# Which of the films that contain oxygen has the minimum direct gap we want

Among 8 films that contain oxygen, I searched for one with a minimum direct gap of 1.02 eV, within 0.10 eV. The calculations used PBE+D4 in CP2K 2026.2, one candidate per run.

The mean nearest-neighbour distance of every candidate is already known from earlier calculations. I have listed them below.

```
candidate,crystal structure,film,mean nearest-neighbour distance (Å)
Bi2TeO2(101),I4/mmm,7.7 Å,2.3954
Al2O3(0001),R-3c,6.5 Å,1.7819
ZnO(10-10),–,"8 Å, O at the surface",1.9186
Bi2SeO2(101),I4/mmm,11.2 Å,2.3810
KBrO3(11-20),R3m,11.8 Å,1.9246
CaSO4(110),F-43m,9.0 Å,1.6053
Li2In2S3O(11-20),–,"8 Å, O at the surface",2.2102
MgO(11-20),P6_3/mmc,5.2 Å,2.0012
```

For films that contain oxygen, earlier results link the two properties in opposite directions. Those with a larger mean nearest-neighbour distance mostly have a smaller minimum direct gap. I picked candidates on that basis. I started with Al2O3(0001), which gives 5.28 eV. The value is too high. Next came Bi2TeO2(101), with a larger mean nearest-neighbour distance of 2.3954 Å. That gives 1.10 eV. So this is the crystal that meets 1.02 eV.